Calculations with PET-OMat-S+D3(BJ) in UPET are run on one candidate at a time to find which of 12 sulfur vacancies in crystals that contain sulfur has a defect formation energy of 2.3 eV, within 0.1 eV.

For each candidate, the maximum shift of a host atom from earlier calculations is as follows.

| candidate | crystal structure | defect | max. shift of a host atom (Å) |
|---|---|---|---|
| Hf2Sn2SeS7 | Cm | S vacancy (site 3 of 5), cell of 23 atoms | 0.5 |
| W4SeS7 | P3m1 | S vacancy (site 1 of 7), cell of 47 atoms | 0.0 |
| W3MoSeS7 | P3m1 | S vacancy (site 7 of 7), cell of 47 atoms | 0.1 |
| HfS2 | CdI2 type | S vacancy, cell of 26 atoms | 0.2 |
| CdHgTeS | P3m1 | S vacancy, cell of 35 atoms | 0.7 |
| WMoSe2S2 | P3m1 | S vacancy (next to 3 Mo), cell of 23 atoms | 0.1 |
| Cd5HgS6 | Cm | S vacancy (site 3 of 6), cell of 23 atoms | 0.6 |
| ZrS2 | CdI2 type | S vacancy, −4.5% biaxial strain in the (0001) plane, cell of 26 atoms | 0.2 |
| Al2SeS | P-6m2 | S vacancy, +1.5% biaxial strain in the (0001) plane, cell of 31 atoms | 0.1 |
| Ga4SeS3 | P3m1 | S vacancy (site 2 of 3), cell of 31 atoms | 0.2 |
| Mo2SeS3 | P-3m1 | S vacancy (site 1 of 3), cell of 35 atoms | 0.1 |
| LuHS | P4/nmm | S vacancy, cell of 23 atoms | 0.1 |

Earlier results for sulfur vacancies in crystals that contain sulfur show that those with a larger maximum shift of a host atom mostly have a lower defect formation energy, which guides the choice.

The first candidate is the S vacancy in Cd5HgS6, with a defect formation energy of 2.8 eV. The last result is too high, so a crystal with a larger maximum shift of a host atom comes next: the S vacancy in CdHgTeS, at 0.7 Å. It gives 2.3 eV. That matches the target of 2.3 eV within the tolerance, so this is the crystal looked for, found after two runs.